# Finding the biaxial strain in the (0001) plane that gives Ba2TaBiO6 (R-3) its target maximum zone-centre phonon frequency without LO shift

The question for Ba2TaBiO6 (R-3) is at which biaxial strain in the (0001) plane its maximum zone-centre phonon frequency without LO shift reaches 737.36 cm⁻¹, within 2.00 cm⁻¹. We answer it with SevenNet-0+D3(BJ) calculations in SevenNet. For this study, runs are limited to -1.6, -0.8, 0, +0.8 and +1.6 %, with nothing in between.

Our first run is at 0 %. It comes out at 758.07 cm⁻¹. Too high so far. One run is not enough to know which way to go, so a second one at +1.6 % follows, giving 737.03 cm⁻¹. That is inside the tolerance, so the search stops here after two runs. Exactly 737.36 cm⁻¹ would fall at about +1.575 %, going by interpolation between the runs.